Using PBEsol in GPAW, we search for the biaxial strain in the (11-20) plane at which the volume per atom of GaAs (wurtzite) comes to 22.137 Å³, allowing a deviation of 0.100 Å³. We can run the calculation only at -3, -1.5, 0, +1.5 and +3 %.

At -1.5 %, the starting point, the calculation yields 22.552 Å³.

The value so far is too high. Since stretching a crystal usually gives it more volume, the next run moves to -3 %, which gives 22.131 Å³.

Here the result reaches the target of 22.137 Å³ within the tolerance, and the search ends.